Which of 10 crystals that contain nitrogen has an elastic constant C44 of 81.3 GPa, within 3.0 GPa? Candidates are calculated one after another with MACE-MPA-0 in MACE 0.3.16.

Values of formation energy already calculated for the candidates are collected in the following table.

| candidate | structure | formation energy (eV/atom) |
|---|---|---|
| Zr4HfN5 | I4/m | -1.762 |
| YSc5N6 | P-3m1 | -1.895 |
| TaCrWN3 | P-6 | -0.407 |
| Fe2Co2N | P4/mmm | -0.015 |
| Ba3CaN2O | P4/mmm | -0.996 |
| Ti3CrW2N6 | P-6 | -0.813 |
| HfVCrN3 | I4mm | -1.120 |
| In3BN4 | P-43m | -0.011 |
| NbV4N5 | R-3m | -1.016 |
| Ti3C2N | P-3m1 | -1.196 |

In choosing among the candidates, use is made of the observation that, for crystals that contain nitrogen, a higher formation energy mostly goes with a lower elastic constant C44. The search starts with Fe2Co2N, for which 91.8 GPa is obtained. Since the value is too high, In3BN4 is calculated next for its higher formation energy of -0.011 eV/atom. The result is 80.3 GPa. This crystal is therefore the one that was sought, and the search ends.